This section determines the strain along [100] under uniaxial stress that brings the density of TiNbMo2 (Imm2) to 8.376 g/cm³, to within 0.005 g/cm³, using PBE as implemented in CP2K. Calculations are available only at the settings -1.6, -0.8, 0, +0.8 and +1.6 %.

The search begins at 0 %, where the result is 8.403 g/cm³. At this stage the value was too high. It is known that stretching a crystal usually lowers its density. The search therefore turned to +1.6 %, and the result was 8.352 g/cm³. A straight line fitted to the previous two runs crosses the target at about +0.85 %. The next calculation uses the closest available setting, +0.8 %, and yields 8.377 g/cm³. The result falls within the tolerance, which ends the search after three runs.

The complete sequence of runs is shown in the table that follows, from first to last.

| strain (%) | density (g/cm³) |
|---|---|
| 0 | 8.403 |
| 1.6 | 8.352 |
| 0.8 | 8.377 |